We search 13 crystals of three elements for a mean nearest-neighbour distance of 2.116 Å within 0.040 Å, running PBE in VASP 6.6.1 for one candidate after another. Known values of the mean atomic mass for the candidates:

```json
[
  {"candidate": "SiPbC2 (I-42d)", "mean atomic mass (u)": 65},
  {"candidate": "CaZn2Ga2 (P4/nmm)", "mean atomic mass (u)": 62},
  {"candidate": "TiSiO4 (Cmmm)", "mean atomic mass (u)": 23},
  {"candidate": "CrMoN2 (P-3m1)", "mean atomic mass (u)": 44},
  {"candidate": "TiNbO4 (I4_1md)", "mean atomic mass (u)": 34},
  {"candidate": "Y2ZnRh (P4/mmm)", "mean atomic mass (u)": 87},
  {"candidate": "PdGeO2 (Imma)", "mean atomic mass (u)": 53},
  {"candidate": "Mn3Au3O8 (R32)", "mean atomic mass (u)": 63},
  {"candidate": "Hf3TiW8 (R3m)", "mean atomic mass (u)": 171},
  {"candidate": "YAgO3 (P6_3cm)", "mean atomic mass (u)": 49},
  {"candidate": "CuAsS (Pnma)", "mean atomic mass (u)": 57},
  {"candidate": "Ni2AuSn (Amm2)", "mean atomic mass (u)": 108},
  {"candidate": "RbHg4As3 (P4/mmm)", "mean atomic mass (u)": 139}
]
```

In earlier results for crystals of three elements, the mean nearest-neighbour distance is mostly larger where the mean atomic mass is higher. The search relies on this within these crystals.

The search begins with TiNbO4, whose mean nearest-neighbour distance is 2.002 Å. Too low. The next candidate, CrMoN2, has a higher mean atomic mass of 44 u and gives 2.084 Å. The search ends with CrMoN2, at 2.084 Å against a target of 2.116 Å, after two runs.